Among 8 films with (11-20) faces, we look for one whose ionisation energy equals 4.38 eV, within 0.04 eV, calculating one candidate after another with LDA in GPAW. Before these calculations, we relax all crystal structures with r2SCAN. Earlier calculations provide the following values of the band gap for the candidates.

| candidate | crystal structure | film | band gap (eV) |
|---|---|---|---|
| YTlS2(11-20) | R-3m | 7.9 Å | 1.77 |
| AlP(11-20) | wurtzite | 9.7 Å | 1.88 |
| GaAlN2(11-20) | P3m1 | 4.7 Å | 1.57 |
| ScGaN2(11-20) | P3m1 | 6.7 Å | 1.95 |
| Zn2TeSe(11-20) | P3m1 | 4.2 Å | 2.86 |
| SbAs(11-20) | R3m | 10.1 Å | 0.17 |
| ZnCdTe2(11-20) | P3m1 | 6.6 Å | 1.80 |
| RbPb2AsBr2(11-20) | P-6m2 | 8.6 Å | 0.73 |

For films with (11-20) faces, earlier results indicate that the band gap and the ionisation energy mostly rise together. The search therefore picks candidates by their band gap.

1. The first candidate is Zn2TeSe(11-20), with an ionisation energy of 5.98 eV.
2. The result lies above the target. We move to a smaller band gap and take RbPb2AsBr2(11-20) (0.73 eV), which yields 4.36 eV.

RbPb2AsBr2(11-20) meets the target with 4.36 eV, after two runs.